## Adjusting biaxial strain in the (100) plane to reach a chosen density in WO3 (P2_1/c)

The question addressed is which biaxial strain in the (100) plane gives WO3 (P2_1/c) a density of 6.765 g/cm³ to within 0.020 g/cm³. The answer comes from a series of PBEsol calculations in VASP. Calculations are limited to a fixed set of settings, namely -2.4, -1.2, 0, +1.2 and +2.4 %.

Starting at 0 %, the workflow obtains 7.002 g/cm³.

The latest result is too high. The next setting is taken from the side indicated by the fact that stretching a crystal usually lowers its density, so the search proceeds to +2.4 %, where the value is 6.778 g/cm³.

This result lies within the tolerance around the target of 6.765 g/cm³, so the search stops here after two runs.